**Ta3Si4Ge2 (C2): density against strain along [100] under uniaxial stress**

Which strain along [100] under uniaxial stress gives Ta3Si4Ge2 (C2) a density of 9.61 g/cm³, to within 0.01 g/cm³? Calculations with PET-OMat-S in UPET are used to find out. Consider only -2, -1, 0, +1 and +2 %, since runs at any other setting are not possible here.

The first run, at 0 %, gives 9.67 g/cm³.

The value so far is too high. Since stretching a crystal usually lowers its density, the next setting is +1 %. It gives 9.61 g/cm³. The result is within the tolerance of the target value, so no further run is needed. The search took two runs.